**Searching crystals of space group Cm that contain phosphorus for a specified estimated Vickers hardness**

Which of 10 crystals of space group Cm that contain phosphorus has an estimated Vickers hardness of 5.0 GPa, within 0.3 GPa, is determined by calculating the estimated Vickers hardness of one candidate at a time with PET-MAD-S 1.6 in UPET 0.3.1.

The candidates and their volume per atom, known from earlier calculations, are as follows.

\begin{tabular}{lr}
\hline
candidate & volume per atom (Å³) \\
\hline
B4SbAsP2 & 13.7 \\
In6Sb3As2P & 31.1 \\
Al3Ga2InP6 & 21.2 \\
In7AsP6 & 26.1 \\
AlGa2SbP2 & 22.9 \\
Al3Ga2AsP4 & 20.9 \\
Al2In3As2P3 & 24.5 \\
Ga2In2Sb2AsP & 28.0 \\
AlGa3PN3 & 13.1 \\
Al6As3P2N & 19.6 \\
\hline
\end{tabular}

Within crystals of space group Cm that contain phosphorus, earlier results associate a larger volume per atom mostly with a lower estimated Vickers hardness, which guides the choice.

For the first candidate, In6Sb3As2P, the estimated Vickers hardness comes out as 3.4 GPa.

The result is too low. The next candidate therefore has a smaller volume per atom: Ga2In2Sb2AsP, at 28.0 Å³, which gives 4.1 GPa.

The last two results, taken on a straight line, reach the target at a volume per atom of approximately 24.0 Å³. The candidate closest to this value is Al2In3As2P3 (24.5 Å³), for which the result is 5.1 GPa.

With this result the target of 5.0 GPa is met within the tolerance, and the search among the crystals ends here.